### A screen of tantalum-doped crystals for a chosen substitution energy

We search 14 tantalum-doped crystals for one with a substitution energy of -0.432 eV, within 0.100 eV, computing candidates one by one with r2SCAN+D3(BJ) in VASP. From earlier calculations, the change in volume per atom of every candidate is already known:

| candidate | crystal structure | defect | change in volume (%) |
|---|---|---|---|
| Zr2HfTe2Se2S2 | C2 | Ta-doped, cell of 27 atoms | -1.897 |
| WMoS4 | P-6m2 | Ta-doped, cell of 24 atoms | 0.392 |
| HfNbSnS6 | P3m1 | Ta-doped, cell of 36 atoms | -1.357 |
| TiTe2 | CdI2 type | Ta-doped, cell of 27 atoms | 0.293 |
| TiS2 | CdI2 type | Ta-doped, cell of 27 atoms | 0.284 |
| VS2 | P6_3/mmc | Ta-doped, cell of 24 atoms | 2.110 |
| TiSnSe2S2 | P3m1 | Ta-doped, cell of 24 atoms | -0.123 |
| GeSeS | P3m1 | Ta-doped, cell of 27 atoms | 2.635 |
| WMoSe4 | P-6m2 | Ta-doped, cell of 24 atoms | 0.591 |
| NbWSe3S | P3m1 | Ta-doped, cell of 24 atoms | 1.236 |
| WMo3Se2S6 | Cm | Ta-doped, cell of 24 atoms | 0.474 |
| ZrMoS4 | R3m | Ta-doped, cell of 24 atoms | -1.788 |
| Zr2TiSe6 | C2/m | Ta-doped, cell of 27 atoms | -1.771 |
| WS2 | P6_3/mmc | Ta-doped, cell of 24 atoms | 0.424 |

Earlier results for tantalum-doped crystals show that those with a larger change in volume per atom mostly have a lower substitution energy. This guides the choice of candidates.

1. The first candidate is Ta-doped HfNbSnS6, with a substitution energy of 2.140 eV.
2. Too high. Moving to a larger change in volume per atom, we try Ta-doped NbWSe3S (1.236 %) and get -0.909 eV.
3. A linear estimate based on the last two results gives a change in volume per atom of about 0.830 %. Of the remaining crystals, Ta-doped WMoSe4 is closest at 0.591 %, and its result is -0.816 eV.
4. Too low. Moving to a smaller change in volume per atom, we try Ta-doped TiS2 (0.284 %) and get 0.815 eV.
5. A straight line through the last two results puts the target at a change in volume per atom of about 0.519 %. Of the candidates left, Ta-doped WMo3Se2S6 comes nearest with 0.474 %, and it gives -0.503 eV.

With this result, the crystal that was looked for is found after five runs.